Calculations with SevenNet-0 in SevenNet are used to find the pressure that brings the density of CoNi (P4/mmm) to 9.73 g/cm³, within 0.04 g/cm³. Calculations can be done at 0, 5, 10 and 15 GPa and at no other setting.

At 0 GPa, the first run gives 9.03 g/cm³.

It is known that pressure raises the density. With the current value too low, the search continues at 10 GPa, which yields 9.57 g/cm³.

By a linear estimate from the last two runs, the target lies at about 13.0 GPa. The next run is at 15 GPa, the nearest available setting, and gives 9.73 g/cm³.

The result lies close enough to 9.73 g/cm³, so the search stops after three runs.